# Adjustment of the strain along [001] under uniaxial stress to reach a chosen minimum direct gap for SiO2 (P4_2/mnm)

For SiO2 (P4_2/mnm), we look for the strain along [001] under uniaxial stress giving a minimum direct gap of 6.35 eV, accepting results within 0.02 eV. The calculations use r2SCAN+D4 in the unnamed code. No intermediate settings are available, as runs are limited to -1, 0, +1 and +2 %.

At 0 %, the initial run yields 6.64 eV. The value is above the target. With only one point, the direction is not yet known, so the next run is at +2 %, giving 6.36 eV. As this falls within the tolerance, the search is complete after two runs.